### How I found the pressure for a chosen density in SrBiSbO6 (P312)

The question is at which pressure the density of SrBiSbO6 (P312) reaches 6.6 g/cm³, within 0.1 g/cm³. I answered it with PET-OMat-S calculations in UPET. My runs are limited to 0, 5, 10, 15 and 20 GPa, with nothing in between.

I started at 15 GPa and got 6.9 g/cm³.

The current value is too high. I went to 10 GPa because pressure raises the density, and that run returned 6.6 g/cm³. That is within the tolerance, so I stopped there.